Using r2SCAN in VASP, the electron affinity is calculated candidate by candidate until one of the 12 films with (10-10) faces comes within 0.070 eV of 3.828 eV. All structures were first relaxed with PBE, and these relaxed structures were used here. Listed below is the band gap of the candidates, as found in earlier calculations.

```
candidate          crystal structure                    film  band gap (eV)
AlP(10-10)                  wurtzite                  10.1 Å           2.17
Sc2InN3(10-10)                 P-3m1                   8.5 Å           0.40
ZnO(10-10)                  wurtzite                   5.7 Å           1.67
HfTa2O6(10-10)                 P-3m1                   6.3 Å           0.19
TiTl2As2S6(10-10)                P-3                   5.7 Å           1.19
Zn2SeS(10-10)                 P6_3mc                  10.3 Å           1.84
AlIn2P3(10-10)                 P-3m1                   6.6 Å           0.31
CaMgS2(10-10)                   R-3m                   6.7 Å           2.29
InN(10-10)                  wurtzite                  12.4 Å           0.35
K2Si2Pb2O7(10-10)                P-3                  14.9 Å           3.49
CdSe(10-10)                 wurtzite                  11.4 Å           1.52
ZnS(10-10)                         –  13 Å, S at the surface           2.69
```

Within films with (10-10) faces, earlier results point to a smaller electron affinity for those with a larger band gap, in most cases. This serves as a guide in the search. Starting with TiTl2As2S6(10-10), the calculation gives 3.927 eV. Too high. The search turns to CdSe(10-10), whose band gap of 1.52 eV is larger, and finds 4.456 eV. This does not fit the rule of thumb: the result for CdSe(10-10) is further from the target, showing that band gap alone does not settle it. The search continues. Since the value is above the target, a candidate with a larger band gap is chosen: AlP(10-10), at 2.17 eV. Its result is 3.789 eV. That makes it the crystal sought, and the search stops after three runs.